Target: an ionisation energy of 5.176 eV for GaP (zinc blende), within 0.003 eV. The thickness of a film with (110) faces is varied. Runs use vdW-DF-C09 in SIESTA 5.4.2. The crystal structures come from an earlier relaxation with PBEsol. Runs are available only at 5.8, 9.6, 13.5 and 17.3 Å.

At 5.8 Å, the first run gives 5.293 eV. Since the first value was too high and came from an end setting, the search can only move one way. It moves to 9.6 Å, which gives 5.207 eV. The last step moved toward the target but stopped short. A run further on, at 13.5 Å, gives 5.183 eV. Right direction, but not far enough. So the next run is at 17.3 Å. Result: 5.175 eV. This is within the tolerance. The search ends.